Using PET-OMAD-S in UPET, we calculate the elastic constant C33 of one candidate at a time, looking among 11 crystals of two elements for one that gives 193.0 GPa within 7.0 GPa.

From earlier calculations, we already know the volume per atom of each candidate. They are listed here.

```
candidate  structure  volume per atom (Å³)
LiZn3       P6_3/mmc                 13.49
Mn2B          I4/mcm                  8.50
Hf3Be       P6_3/mmc                 18.37
Ti5S4           I4/m                 15.93
Si9Sn            R3m                 21.28
HfAu          P4/nmm                 18.83
Hf2Si         I4/mcm                 18.22
WPb2          P6_222                 21.73
K3Bi        P6_3/mmc                 44.05
Ag3Pt       P6_3/mmc                 16.13
Y2Se3           R-3c                 27.94
```

A useful pattern from earlier results: among crystals of two elements, a larger volume per atom mostly comes with a lower elastic constant C33. We will use this as a guide. Our first calculation is for Mn2B, with a result of 496.9 GPa. The result is above the target. Following the rule of thumb, we move to a larger volume per atom and choose Y2Se3 (27.94 Å³), which gives 82.4 GPa. If the volume per atom and the result were linked by a straight line, the target would sit at about 22.75 Å³. We choose WPb2, whose volume per atom of 21.73 Å³ is closest, and get 194.2 GPa. This is within the tolerance of the target, so this crystal is the one we were looking for.